For MoSi2 (I4/mmm), we look for the pressure that brings the mean nearest-neighbour distance to 2.589 Å, allowing a tolerance of 0.002 Å. Each run is a calculation with PBE in Quantum ESPRESSO. It is worth stating the constraint explicitly: the only settings available for runs are 0, 4, 8 and 12 GPa.

The first calculation is done at 4 GPa. It gives 2.593 Å.

The value so far is too high. Since pressure usually brings the atoms closer together, the next setting should lie on the side this indicates, and so we take 8 GPa, which gives 2.583 Å. Between the neighbouring settings 4 GPa and 8 GPa the result passes the target of 2.589 Å, yet neither run falls within the tolerance. The best we have is 4 GPa, which gives 2.593 Å. If we interpolate linearly, the target corresponds to about 5.6 GPa.